I want to find, among 10 films that contain barium, one with a density of states near the Fermi level of 1.4 states/eV per atom within 0.1 states/eV per atom. Each candidate is calculated separately with PBEsol in GPAW 26.7.0. For each candidate I already know the mean nearest-neighbour distance from earlier calculations:

<table>
<tr><th>candidate</th><th>crystal structure</th><th>film</th><th>mean nearest-neighbour distance (Å)</th></tr>
<tr><td>BaNiS2(001)</td><td>P4/nmm</td><td>8.8 Å</td><td>2.49</td></tr>
<tr><td>Ba4Sr(100)</td><td>I4/m</td><td>10.8 Å</td><td>4.14</td></tr>
<tr><td>BaSr2Ca(010)</td><td>–</td><td>13 Å, Ca at the surface</td><td>3.93</td></tr>
<tr><td>BaSrSi4(100)</td><td>I-4m2</td><td>9.0 Å</td><td>2.62</td></tr>
<tr><td>Ba2P(10-11)</td><td>R-3m</td><td>11.7 Å</td><td>3.08</td></tr>
<tr><td>Ba6SiGe3Sb2(010)</td><td>–</td><td>8 Å, Sb at the surface</td><td>3.00</td></tr>
<tr><td>BaSr(010)</td><td>–</td><td>13 Å, Ba at the surface</td><td>4.08</td></tr>
<tr><td>BaSi2(10-11)</td><td>CdI2 type</td><td>11.6 Å</td><td>2.69</td></tr>
<tr><td>Ba2Mg(101)</td><td>I4/mcm</td><td>8.4 Å</td><td>3.56</td></tr>
<tr><td>BaRh2AsP(100)</td><td>I4mm</td><td>5.9 Å</td><td>2.51</td></tr>
</table>

Earlier results for films that contain barium show that those with a larger mean nearest-neighbour distance mostly have a higher density of states near the Fermi level. I use this to choose the next candidate.

I begin with Ba6SiGe3Sb2(010) and get a density of states near the Fermi level of 0.9 states/eV per atom.

To bring the value up I need a larger mean nearest-neighbour distance, so I calculate BaSr2Ca(010) (3.93 Å) and find 1.2 states/eV per atom.

The result is below the target. Next I try Ba4Sr(100), whose mean nearest-neighbour distance is larger (4.14 Å), and obtain 1.4 states/eV per atom.

This crystal meets the requirement, and the search ends.